# Identifying a crystal with a specified minimum optical phonon frequency among crystals that contain phosphorus

This section searches 12 crystals that contain phosphorus for a minimum optical phonon frequency of 114.07 cm⁻¹, with a tolerance of 4.00 cm⁻¹. The minimum optical phonon frequency of each candidate is computed in turn with MACE at the MACE-MPA-0 level.

Earlier calculations provide the bulk modulus for all candidates, as listed below.

```
candidate          bulk modulus (GPa)
In4BAsP4 (Imm2)                  72.8
CuPSe (Pnma)                     53.7
V2MnCoP2 (R3m)                  215.5
CaZrP2 (R-3m)                    76.9
NiAsP (Pca2_1)                  132.7
GaIn2P3 (C222_1)                 72.1
FeCuP2O7 (C2)                    89.3
Hf4BiAsP2 (P-6m2)               130.0
B3P2N (Imm2)                    181.7
ZrHfNiP (Pm)                    150.8
In5Sb3AsP (R3m)                  45.1
Al4B2As5P (Cm)                   76.9
```

The choice was guided by earlier results for crystals that contain phosphorus, in which a higher bulk modulus mostly comes with a higher minimum optical phonon frequency.

1. In4BAsP4 is calculated first. Its minimum optical phonon frequency is 35.22 cm⁻¹.
2. The value is below the target, and NiAsP, with a higher bulk modulus of 132.7 GPa, is tried next. It gives 114.31 cm⁻¹.

The search ends here, as this crystal fits the target. In total, two runs were made.